We look for the pressure that brings the volume per atom of In3Cu2Sn (Amm2) to 19.8 Å³, with a tolerance of 0.1 Å³. Each run uses r2SCAN in GPAW 26.7.0. Only the settings 0, 1.5, 3 and 4.5 GPa are available for runs.

A first calculation at 0 GPa gives 20.7 Å³. So far the result is too high. We know that pressure lowers the volume per atom. This tells us which side to search, and the next run uses 3 GPa, which gives 19.8 Å³. That meets the target within the tolerance. The search ends here, after two runs.